## Which of the crystals that contain magnesium reaches a given minimum direct gap

Using HSE06@PBE in GPAW 26.7.0, we work through 16 crystals that contain magnesium, one at a time, in search of a minimum direct gap of 4.3 eV within 0.3 eV. The calculations start from crystal structures relaxed with PBE.

The mean atomic mass of each candidate is already known and appears in the following table.

```
candidate    structure  mean atomic mass (u)
MgO              Pm-3n                    20
MgPb4Te2Se3         Cm                   135
K2Mg2BiSb         P4mm                    76
CaMgF4          P4/mmm                    23
MgIn2O4         spinel                    45
MgCdSe2           P3m1                    74
MgGe2PbN4           Cm                    54
MgZn5Hg2Te8       P3m1                   111
Mg3Zn4CdSe8         Pm                    67
RbKMg2F6         Fm-3m                    29
MgZnGa4O8        F-43m                    35
Mg2Cd3TeSe4         Cm                    83
MgZn2Te3          P3m1                    90
BaMg2Sb2         P-3m1                    86
MgZn3Se4          P3m1                    67
MgSiO3            Pnma                    20
```

The choice follows a trend from earlier results for crystals that contain magnesium: where the mean atomic mass is higher, the minimum direct gap is mostly smaller.

We begin with BaMg2Sb2, which gives 2.1 eV. This is too low, so we turn to a crystal with a lower mean atomic mass: MgGe2PbN4, with 54 u, which gives 2.5 eV. Since the result is too low, the next candidate has a lower mean atomic mass. We choose MgZnGa4O8 (35 u) and obtain 4.4 eV. This crystal meets the target of 4.3 eV, and the search stops.